### A computational search of crystals of space group Pm-3n for a specified lattice parameter a

This search targets a lattice parameter a of 4.9439 Å, within 0.0200 Å, among 12 crystals of space group Pm-3n. Each candidate is calculated separately with r2SCAN in VASP. The mean atomic mass of each candidate is already known and listed below.

```
candidate  mean atomic mass (u)
V3Sn                      67.88
Hf3Pt                    182.64
GaRe3                    157.09
Nb3Pb                    121.48
Nb3Pt                    118.45
Ta3Sb                    166.15
AuHg3                    199.69
AlMo3                     78.71
Nb3Sn                     99.36
Ta3Sn                    165.39
V3Pb                      90.01
V3Ga                      55.64
```

The choice of the next candidate follows a trend seen in earlier results for crystals of space group Pm-3n: a higher mean atomic mass mostly accompanies a larger lattice parameter a.

The first candidate is V3Ga, with a lattice parameter a of 4.7586 Å.

To raise the result, the search moves to a higher mean atomic mass with V3Pb (90.01 u), which gives 4.9966 Å.

Drawing a straight line through the last two results suggests a mean atomic mass near 82.40 u. The nearest remaining candidate is AlMo3 (78.71 u), giving 4.9503 Å.

This crystal meets the target of 4.9439 Å within the tolerance, so the search stops here.